## Searching crystals that contain scandium for a wanted density

Among 11 crystals that contain scandium, we looked for one with a density of 4.925 g/cm³, within 0.080 g/cm³. The density was calculated with r2SCAN+rVV10 in VASP 6.6.1, candidate by candidate. For each candidate, the mean atomic mass was known in advance. The table gives it.

```
candidate  structure  mean atomic mass (u)
ScAsTe2Se        R3m                    91
ScGeSbTe4        R3m                   107
YSc2InN4        P2/m                    44
Sc2Se3          Pnma                    65
Mg2Sc6C        Fm-3m                    37
ScGaO3           R3c                    33
ScMnS2        P4/mmm                    41
Sc3AlN4        Pm-3m                    27
ScAs       rock salt                    60
Sc4GeTe6S      P-3m1                    88
Sc2GeTe4        R-3m                    96
```

For crystals that contain scandium, earlier data linked mean atomic mass and density. A higher mean atomic mass mostly came with a higher density. That guided which candidate we tried.

The first candidate was Mg2Sc6C. Its density came out as 2.796 g/cm³. Below the target. A crystal with a higher mean atomic mass was needed. We took ScGeSbTe4 (107 u), which gave 5.887 g/cm³. A linear estimate placed the target at a mean atomic mass of about 85 u. Among the remaining crystals, Sc4GeTe6S was closest at 88 u. It came out at 5.199 g/cm³. The result was above the target. We chose Sc2Se3, whose mean atomic mass was lower at 65 u. It gave 5.147 g/cm³. This was too high. We picked ScAs, with a lower mean atomic mass of 60 u. The result was 4.875 g/cm³. That was within the tolerance, so this crystal was the one sought. No more crystals were tried.